I tried to identify which of 11 films with (100) faces that contain sulfur has an electron affinity matching 4.58 eV within 0.05 eV. For this I ran PBE calculations in GPAW 26.7.0, one candidate at a time. The table below lists the band gap of each candidate, taken from earlier calculations.

```json
[
  {"candidate": "Pb5SeS4(100)", "crystal structure": "C2/m", "film": "12.3 Å", "band gap (eV)": 0.98},
  {"candidate": "AlGaS3(100)", "crystal structure": "C2/m", "film": "7.6 Å", "band gap (eV)": 1.31},
  {"candidate": "Pb4TeS3(100)", "crystal structure": "C2/m", "film": "14.2 Å", "band gap (eV)": 1.33},
  {"candidate": "Sn2SeS(100)", "crystal structure": "Pmn2_1", "film": "8.2 Å", "band gap (eV)": 0.95},
  {"candidate": "Zn4CdSe4S(100)", "crystal structure": "Imm2", "film": "4.1 Å", "band gap (eV)": 2.31},
  {"candidate": "CsRbGa2S4(100)", "crystal structure": "C2", "film": "14.1 Å", "band gap (eV)": 2.72},
  {"candidate": "CdHgS2(100)", "crystal structure": "Pmn2_1", "film": "12.7 Å", "band gap (eV)": 1.07},
  {"candidate": "MgZn2SeS2(100)", "crystal structure": "I-4m2", "film": "8.0 Å", "band gap (eV)": 2.30},
  {"candidate": "Zn3SO2(100)", "crystal structure": "Imm2", "film": "5.2 Å", "band gap (eV)": 1.87},
  {"candidate": "Li3PS4(100)", "crystal structure": "I-42m", "film": "11.2 Å", "band gap (eV)": 2.15},
  {"candidate": "In4SeS5(100)", "crystal structure": "C2", "film": "4.9 Å", "band gap (eV)": 0.78}
]
```

My choice was guided by a trend in earlier results for films with (100) faces that contain sulfur: those with a larger band gap mostly have a smaller electron affinity. The first candidate I calculated was MgZn2SeS2(100), and its electron affinity came out as 3.70 eV. The value was too low. I therefore picked Pb4TeS3(100), with a smaller band gap of 1.33 eV, and got 4.08 eV. To bring the result up, I went to In4SeS5(100), which has a smaller band gap (0.78 eV). Its result was 5.37 eV. From a linear estimate based on the last two results, the target should lie near a band gap of 1.12 eV. The closest remaining candidate was CdHgS2(100), at 1.07 eV, which gave 4.77 eV. A straight line through the last two results puts the target at a band gap of about 1.16 eV. Of the candidates left, AlGaS3(100) (1.31 eV) comes nearest, and it gave 4.72 eV. In the end, the search gave no crystal in the range I needed. My results and the search rule placed the wanted band gap between 1.31 eV and 1.33 eV, and none of the candidates still open to me has a value there. The nearest result I obtained belongs to AlGaS3(100), with 4.72 eV.